Determination of the share of In replaced by Al required for a given volume per atom of InAs (zinc blende)

We determine the share of In replaced by Al for which the volume per atom of InAs (zinc blende) comes to 25.4 Å³, within 0.3 Å³, by a sequence of calculations with PET-OMAD-S in UPET. At settings other than 0, 25, 50, 75 and 100 %, no runs could be done.

The first run, at 25 %, gives 26.8 Å³. The value lies above the target. To establish the direction of change, a further run is made at 50 %, which yields 25.4 Å³. With 25.4 Å³ at 50 %, the target of 25.4 Å³ is met.